### Screening crystals of three elements for a specified elastic constant C44

Target: an elastic constant C44 of 54.99 GPa ± 4.00 GPa. Candidates: 12 crystals of three elements. Method: PET-OMat-S, UPET, one candidate per run.

Values of volume per atom from earlier calculations are given for all candidates in the table below.

| candidate | structure | volume per atom (Å³) |
|---|---|---|
| Ni7Si2Ge2 | P3m1 | 12.0 |
| YInN2 | P-3m1 | 13.9 |
| Ni7Pd2Sn3 | P3m1 | 13.9 |
| Zn3HgSe4 | P-4m2 | 25.3 |
| TaVN2 | P-6m2 | 9.8 |
| CrMoO6 | P4/mmm | 13.4 |
| NbZnNi2 | P4/mmm | 13.2 |
| Al2Co5Cu | P3m1 | 11.8 |
| CaIn2Si2 | P4mm | 28.5 |
| VMo2N3 | P-6 | 10.3 |
| TiAlPt2 | P4/mmm | 15.1 |
| TiMoSi | P3m1 | 16.1 |

Earlier work on crystals of three elements shows that a larger volume per atom is mostly found together with a lower elastic constant C44, and this is used to direct the search.

1. The first candidate is YInN2, and its elastic constant C44 comes out at 84.40 GPa.
2. This is too high, so a crystal with a larger volume per atom is taken next: TiMoSi, with 16.1 Å³. It gives 55.30 GPa.

This is the crystal that was sought, and the search ends.